Among 10 lithium-doped crystals that contain sulfur, the aim is one with a maximum gap near the Fermi level of 0.30 eV, give or take 0.06 eV. The maximum gap near the Fermi level is calculated with PBEsol in the unnamed code for one candidate after another.

Earlier calculations already give the change in volume per atom of each candidate, as the table shows.

```
candidate     crystal structure                      defect  change in volume (%)
MgCdSeS                    P3m1  Li-doped, cell of 36 atoms                 −0.91
Zn2CdHgSe2S2                 Pm  Li-doped, cell of 32 atoms                 −2.22
Zn6Te3SeS2                 P31m  Li-doped, cell of 36 atoms                 −0.35
Cd5HgSe5S                    R3  Li-doped, cell of 24 atoms                 −1.89
Pb6Te2Se3S                 P3m1  Li-doped, cell of 36 atoms                 −1.87
MgZn5Te3S3                   Pm  Li-doped, cell of 24 atoms                 −0.92
SnS2                      Fd-3m  Li-doped, cell of 24 atoms                 −1.72
Pb7Te2S5                   C2/m  Li-doped, cell of 28 atoms                 −2.20
Pb3Se2S                    Immm  Li-doped, cell of 30 atoms                 −2.62
Mg3Zn3SeS5                 P3m1  Li-doped, cell of 36 atoms                 −0.09
```

Among lithium-doped crystals that contain sulfur, a larger change in volume per atom has mostly gone together with a larger maximum gap near the Fermi level in earlier results, and that pattern guides the search.

The search starts with Li-doped Zn2CdHgSe2S2, which gives 0.71 eV.

Since the value is above the target, Li-doped Pb3Se2S follows, its change in volume per atom of −2.62 % being smaller. It returns 0.31 eV.

That matches the target of 0.30 eV, so this crystal is the one sought.